Setting the biaxial strain in the (010) plane to match a wanted band gap for ZrTi3O8 (C222)

At what biaxial strain in the (010) plane does ZrTi3O8 (C222) reach a band gap of 2.44 eV, to within 0.02 eV? To find out, we run LDA+U calculations in SIESTA at several settings. Calculations are possible at -1.5, 0, +1.5 and +3 %, and at no other settings.

To begin, we calculate at 0 %. The result is 2.57 eV. We are above the target, but one run does not give us a slope. At -1.5 %, the next run gives 2.74 eV. Drawing a straight line through the last two points puts the target near +1.1 %. We run at +1.5 %, the closest setting we can use, and get 2.44 eV. Since the value is within the tolerance, the workflow stops at this point.